### Screening films that contain tantalum for a target ionisation energy

Among 11 films that contain tantalum, one with an ionisation energy of 6.89 eV within 0.09 eV is sought. PBE calculations in Quantum ESPRESSO 7.5, one candidate at a time. From previous calculations, the candidates have the following band gaps:

```
candidate         crystal structure    film  band gap (eV)
Ta2O5(010)                     Cmmm   6.6 Å          1.956
LaTaSi2O8(100)                I-4m2  10.4 Å          2.945
TaVO5(100)                   Pmn2_1   3.8 Å          2.233
LaTaN2F2(110)                Cmc2_1   3.7 Å          2.588
LuTaO4(010)                      Pc   5.1 Å          3.917
Li2TaNbO6(010)                 Amm2  13.3 Å          3.342
CaTa2O6(100)               P4_2/mnm   4.9 Å          3.473
TaSiC2(11-20)                P6_3mc   6.4 Å          0.153
TaSi2BiO8(100)                I-4m2   3.4 Å          1.750
Li2TaSbO6(11-20)                R-3   7.8 Å          2.119
TaInS2O2(100)                  Cmmm   6.8 Å          0.813
```

Among films that contain tantalum, those with a larger band gap have mostly had a higher ionisation energy in earlier results, which guides the search.

The first candidate, LuTaO4(010), gives 7.47 eV. The result is too high, which points to a smaller band gap. The next candidate is therefore Li2TaNbO6(010), with a band gap of 3.342 eV, and it gives 7.62 eV. Contrary to the rule of thumb, Li2TaNbO6(010) moved the result away from the target. Something besides band gap matters here. The search goes on. Since the value lies above the target, we choose LaTaN2F2(110) for its smaller band gap, 2.588 eV. Its result is 5.48 eV. The last two results, joined linearly, point to a band gap of about 3.085 eV. Of those left, LaTaSi2O8(100) is closest (2.945 eV). Result 6.92 eV. Close enough to 6.89 eV, so this is the crystal sought.